# Which of the crystals of three elements has the desired band gap?

Among 16 crystals of three elements, the search is for a crystal with a band gap of 1.76 eV, allowing 0.20 eV. Each candidate's band gap is computed in turn with HSE06 in VASP. The crystal structures used here had previously been relaxed with PBEsol.

The candidates are listed below together with their mean atomic mass, which is known beforehand.

```
candidate	mean atomic mass (u)
LaYO3 (P-3m1)	55
KAuO2 (P2_1/c)	67
HgSO4 (Pmn2_1)	49
Sr3PbO (Pm-3m)	97
AlGa3Sb4 (Cm)	90
Ga3Sb2As (I-4m2)	88
LaTaO4 (P-4m2)	64
Si3SnO8 (C2/m)	28
YScN2 (P3m1)	40
InB3P4 (P-43m)	34
YTaO4 (Cmmm)	56
Y3ScO6 (R3)	41
WMoSe6 (Amm2)	94
NaCuTe (P4/nmm)	71
Mg3CdF8 (C2/m)	28
TaWO4 (P-42_1m)	71
```

For crystals of three elements, earlier work suggests a general tendency: where the mean atomic mass is higher, the band gap is mostly smaller. The search makes use of this. The first candidate is KAuO2, whose band gap comes out as 2.50 eV. The result exceeds the target, and the search turns to a higher mean atomic mass. The choice is NaCuTe, at 71 u, which yields 1.65 eV. This is the crystal the search was meant to find, and it took two runs to reach it.